On the strain along [1-100] under uniaxial stress at which KLiBi2O6 (R32) attains a set volume per atom

For KLiBi2O6 (R32), the strain along [1-100] under uniaxial stress is varied until the volume per atom equals 13.61 Å³ within 0.01 Å³. All runs use CHGNet 0.3.0+D3(BJ) in the chgnet package. Only the settings -3, -2, -1 and 0 % can be used for runs.

The search begins at 0 %, which gives 13.84 Å³.
The value so far is too high. Since stretching a crystal usually gives it more volume, -1 % was run next. It gave 13.70 Å³.
A linear estimate from the last two runs puts the target near -1.6 %. The closest setting available is -2 %, which gives 13.65 Å³.
A straight line through the last two runs reaches the target at about -2.8 %. The nearest available setting, -3 %, gives 13.61 Å³.
With this, the target of 13.61 Å³ is matched within the tolerance. The search ends here.